### Finding the pressure at which TaNb2VO10 (Pm) reaches a target minimum direct gap

Here the pressure is varied until the calculated minimum direct gap of TaNb2VO10 (Pm) lies within 0.010 eV of 2.127 eV. All runs use PBE+U in SIESTA. Calculations are limited to a fixed set of settings, namely 0, 4, 8 and 12 GPa.

The first run, at 0 GPa, gives 2.033 eV.

With the starting setting at the edge of what is available and its result below the target, the search can only proceed in one direction. It moves to 8 GPa, where the calculation returns 2.105 eV.

A linear estimate based on the last two runs gives about 10.4 GPa, and the run at the nearest available setting, 12 GPa, results in 2.160 eV.

Between 8 GPa and 12 GPa, two neighbouring settings, the result crosses the target of 2.127 eV, although neither run lands within the tolerance. The workflow reports 8 GPa as the closest, with 2.105 eV, and notes that interpolating linearly between the two results gives about 9.6 GPa.